## The minimum direct gap of crystals of space group Imm2: a search for a target value

Here we search among crystals. There are 10 crystals of space group Imm2 to choose from. We want a minimum direct gap of 1.550 eV (within 0.090 eV). Each calculation uses tblite 0.8.0 with GFN1-xTB and covers one candidate. We already know the volume per atom of every candidate from earlier calculations. Here they are.

| candidate | volume per atom (Å³) |
|---|---|
| B3AsN2 | 8.21 |
| B3PN2 | 7.78 |
| ZrSi4C5 | 12.16 |
| B3As2P | 12.69 |
| GeSnC14 | 7.46 |
| SiGeC14 | 7.09 |
| Si4GeC5 | 11.46 |
| B5As3N2 | 10.04 |
| B3P2N | 9.74 |
| Si8GeC | 19.57 |

We can use a trend seen in crystals of space group Imm2. Those with a larger volume per atom mostly have a smaller minimum direct gap. Candidate one is B3P2N, with a result of 2.409 eV. Above the target, so the next candidate should have a larger volume per atom. B3As2P, at 12.69 Å³, gives 2.361 eV. Since the value exceeds the target, the next candidate should have a larger volume per atom. This is Si8GeC, at 19.57 Å³, which yields 0.181 eV. The search is over, and it found no match. Keep in mind what the rule told us. The wanted volume per atom lies between 12.69 Å³ and 19.57 Å³. Every untried candidate falls outside this range. For reference, B3As2P gave the closest result, 2.361 eV.